This section searches 8 crystals that contain calcium for one whose formation energy is -3.06 eV/atom, within 0.10 eV/atom. Each candidate is calculated separately with PBE in VASP. The volume per atom of each candidate, known from earlier calculations, is listed in the following table.

```
candidate,structure,volume per atom (Å³)
BaCaTi2O6,P4/mmm,12.4
Ca2Sn,P6_3/mmc,30.4
CaZnCu4O6,Pmm2,11.7
Ca2VSbO6,P2_1/c,12.1
Ba7CaPb8O24,Pm-3m,16.4
CaZnIn3Co,Cmcm,21.7
CaTb2Mg2Mn13,R-3m,15.6
CaTi2O4,Cmcm,10.9
```

In selecting candidates, use was made of the observation that crystals that contain calcium with a larger volume per atom mostly have a higher formation energy, according to earlier results. Ca2Sn is calculated first and gives -0.64 eV/atom. The value exceeds the target. The next candidate therefore has a smaller volume per atom: Ba7CaPb8O24, at 16.4 Å³, which gives -1.64 eV/atom. To lower the result, a candidate with a smaller volume per atom is selected: CaZnCu4O6 (11.7 Å³), giving -1.07 eV/atom. For CaZnCu4O6, the value departs from the target against the expected trend. This shows that other factors besides the volume per atom play a part. The search continues. Since the result is too high, CaTi2O4 is chosen next for its smaller volume per atom of 10.9 Å³. Its calculated value is -2.97 eV/atom. Its value lies within the tolerance, and it is thus the crystal sought.